My question here is simple: what thickness of a film with (010) faces brings the electron affinity of MgCd3Se2S2 (Cm) to 4.24 eV, give or take 0.02 eV? To find out, I ran PBEsol calculations in VASP 6.6.1. I could only run the calculations at 4.2, 6.3, 8.4 and 10.5 Å, so the answer has to come from those settings.

My first run, at 6.3 Å, gives 3.98 eV. Since the value is too low and one run cannot show the direction, I added a run at 8.4 Å. It gives 4.19 eV. Right direction, not far enough. The next run, at 10.5 Å, gives 4.25 eV. This falls within the tolerance, and I stopped there.